Runs with LDA in GPAW 26.7.0 were carried out on Hf2Be2AlSb (P-6m2) to find the biaxial strain in the (0001) plane that gives a volume per atom of 15.772 Å³, within 0.030 Å³. The runs are limited to -1.6, -0.8, 0, +0.8 and +1.6 %, and no other settings can be calculated.

A first run was made at 0 %, giving 15.643 Å³. The result so far is too low. Given that stretching a crystal usually gives it more volume, the appropriate next setting is +0.8 %, and the value obtained with it is 15.774 Å³. The tolerance is met, so the search is ended here.